For GaAgHg2Se4 (I-42m), we look for the share of Se replaced by S at which the band gap comes to 0.772 eV within 0.030 eV. All runs use TASK and are done in GPAW. The crystal structures were relaxed beforehand with r2SCAN. Runs can be done at 0, 25, 50, 75 and 100 %, but not at any setting in between or beyond.

We start at 0 % and get 0.579 eV.

The first run used the setting at one end of the range, and its value came out too low. That leaves only settings on one side, so the next run uses 25 %. It gives 0.760 eV. This lies within the tolerance, and we stop here after two runs.